To answer at which strain along [1-100] under uniaxial stress the minimum direct gap of Ga2O3 (R-3c) reaches 3.66 eV within 0.02 eV, runs with r2SCAN in the unnamed code are carried out. Only the settings 0, +1.5, +3 and +4.5 % were available for the runs.

First, 0 % is tried, giving 3.81 eV.

A value that is too high at an end of the range leaves just one direction to go. So the search moves to +1.5 %. This run gives 3.71 eV.

The last step went the right way but not far enough, so the next run is at +4.5 %, further on. It gives 3.45 eV.

Since the results at +1.5 % and +4.5 % bracket the target, +3 % is tried next and gives 3.59 eV.

The search ends without a match. Between +1.5 % and +3 %, which are neighbours among the available settings, the result passes the target of 3.66 eV, yet both values stay outside the tolerance. Of the two, +1.5 % comes closest, at 3.71 eV, and linear interpolation places the target near +2.1 %.